# Identifying a crystal among films that contain arsenic with a required ionisation energy

This brief records a search among 12 films that contain arsenic for an ionisation energy of 5.31 eV (tolerance 0.04 eV). Each candidate is calculated in turn with Quantum ESPRESSO at the PBE level. The table below lists the band gap of each candidate, taken from previous calculations.

```
candidate           crystal structure                     film  band gap (eV)
Ga2AsN(11-20)                    P3m1                    5.4 Å          0.505
Ga4As3P(11-20)                    R3m                   10.1 Å          0.884
CdHgAsI(11-20)                    R3m                    9.2 Å          1.164
Ga3AsPN(11-20)                   P3m1                    5.6 Å          0.821
Ga4InAs5(11-20)                   R3m                    4.1 Å          1.510
Al2Ga2SbAs3(11-20)                R3m                    4.2 Å          1.637
AlGa2InAs4(11-20)                 R3m                    6.2 Å          0.410
K4BeAsP(11-20)                    R3m                    8.5 Å          0.215
B3AsP2(110)                         –  10 Å, As at the surface          0.537
AlIn4As5(11-20)                   R3m                    4.3 Å          1.600
Al2In3SbAs4(11-20)                R3m                    4.3 Å          1.598
Li2Zn2AsP(11-20)                  R3m                    6.2 Å          0.748
```

In earlier results for films that contain arsenic, the band gap and the ionisation energy mostly rise together, so that a larger band gap tends to accompany a higher ionisation energy. This informs the choice of candidate.

B3AsP2(110) is calculated first. Its ionisation energy is 5.23 eV. The result is too low, so a crystal with a larger band gap is taken next: Li2Zn2AsP(11-20), with a band gap of 0.748 eV. It gives 4.21 eV. Against expectation, Li2Zn2AsP(11-20) gives a value further from the target. Band gap evidently does not decide the outcome alone, and the search proceeds. Being too low, the last result points to a larger band gap. Ga4InAs5(11-20), with 1.510 eV, is calculated next and gives 5.21 eV. A linear estimate places the target at a band gap of about 1.586 eV. The closest remaining choice, Al2In3SbAs4(11-20) with 1.598 eV, returns 5.26 eV. The last value being too low, Al2Ga2SbAs3(11-20) follows, with a larger band gap of 1.637 eV. It returns 5.30 eV. This is the crystal that was sought, and the search ends here.